We look for the biaxial strain in the (0001) plane that brings the density of ZnO (wurtzite) to 5.393 g/cm³, to within 0.009 g/cm³, with MACE-MPA-0 calculations run in MACE. Runs can be done only at -1.5, -0.75, 0, +0.75 and +1.5 %.

The first run, at 0 %, gives 5.442 g/cm³.

The value so far is too high. Since stretching a crystal usually lowers its density, the next setting is +0.75 %, which gives 5.399 g/cm³. Done: +0.75 % gives 5.399 g/cm³, within the tolerance.